### Finding the biaxial strain in the (110) plane that gives InP (zinc blende) a chosen isotopically pure lattice thermal conductivity at 300 K

The question here is at which biaxial strain in the (110) plane the isotopically pure lattice thermal conductivity at 300 K of InP (zinc blende) reaches 57 W/(m K), within 1 W/(m K). I answered it with PBEsol calculations in VASP 6.6.1. Results can be computed for -2.25, -1.5, -0.75 and 0 %, but not for any other setting.

The first calculation is at 0 %. The result is 66 W/(m K). A value above the target at the end of the range leaves only one direction open. The run with -0.75 % comes next and gives 64 W/(m K). The value moved toward the target, but it did not reach it. So I went further, to -2.25 %. The result is 57 W/(m K). This result is within the tolerance of the target. The search ends here.